The task is to find the strain along a shortest lattice vector under uniaxial stress at which Sn2SeS3 (single layer) has a band gap of 1.366 eV, to within 0.002 eV, using calculations with r2SCAN in GPAW 26.7.0. For this task, the runs have been set up at 0, +1.5, +3 and +6 % and at no other settings.

Our first run is at 0 %, and it comes out at 1.292 eV.

Run one took an extreme setting and fell short. Settings on one side are all that is left. Trying +1.5 % gives 1.366 eV. This result is within the tolerance, which completes the search.